Calculations with rev-vdW-DF2, performed in VASP 6.6.1, are used to locate the pressure at which V2TeI2O (P4mm) has a density of states near the Fermi level of 0.722 states/eV per atom, within 0.010 states/eV per atom. Within this study, a crystal can be computed at 0, 2, 4 and 8 GPa only.

The first run, at 0 GPa, gives 0.925 states/eV per atom. Since the first run already used an extreme setting and its result came out too high, there was no choice about the direction of the next step. That step was 2 GPa, with a result of 0.793 states/eV per atom.

A straight line through the last two runs reaches the target at about 3.1 GPa. The nearest available setting is 4 GPa, which gives 0.724 states/eV per atom. With this result inside the tolerance, the search is complete after three runs.